The question for SnS (zinc blende) is at which uniaxial strain along x its volume per atom reaches 34.2 Å³, within 0.1 Å³. We answer it with PBEsol calculations in the unnamed plane-wave code. The calculations can only be run at the following settings: -1.99, -0.76, 0 and +3.9 %.

At -1.99 %, the starting point, the result is 32.3 Å³. As stretching a crystal usually gives it more volume, and the present value is too low, the search moves towards 0 %. With this setting we obtain 32.9 Å³. Drawing a straight line through the last two results, we expect the target near +4.31 %. We run the closest available setting, +3.9 %, and obtain 34.2 Å³. The result therefore meets the target of 34.2 Å³ within the tolerance, and we end the search.